**Tuning the lattice parameter a of SrGeO3 (cubic perovskite) through the pressure**

To find the pressure for which the lattice parameter a of SrGeO3 (cubic perovskite) equals 3.749 Å within 0.004 Å, we run a series of rigid-ion Morse calculations in LAMMPS 22 Jul 2025. We can run calculations at 0, 5, 10 and 15 GPa, and at no other settings.

The first run, at 0 GPa, gives 3.828 Å. So far the value is too high. Since pressure usually shortens the lattice parameters, the next run moves to the side that this points to, with 5 GPa, and gives 3.798 Å.

A linear estimate through the two most recent results points to about 13.2 GPa. At 15 GPa, the nearest setting available, we get 3.747 Å. This meets the tolerance, and the search ends here, having taken three runs in total.